## Zn (hcp): adjusting pressure to reach a given maximum zone-centre phonon frequency without LO shift

At what pressure does the maximum zone-centre phonon frequency without LO shift of Zn (hcp) reach 174 cm⁻¹, within 3 cm⁻¹? We answer this with r2SCAN calculations in GPAW 26.7.0. We can carry out calculations at 0, 4, 8 and 12 GPa, and at no other settings.

The first run, at 0 GPa, gives 129 cm⁻¹. The opening run used the end setting and fell short. Only one side of the range is left to try, so the next run uses 4 GPa, giving 154 cm⁻¹.

Linearly, the target should lie near 7.2 GPa. The closest setting available is 8 GPa, and it gives 176 cm⁻¹. This is close enough to 174 cm⁻¹, and the search ends after three runs.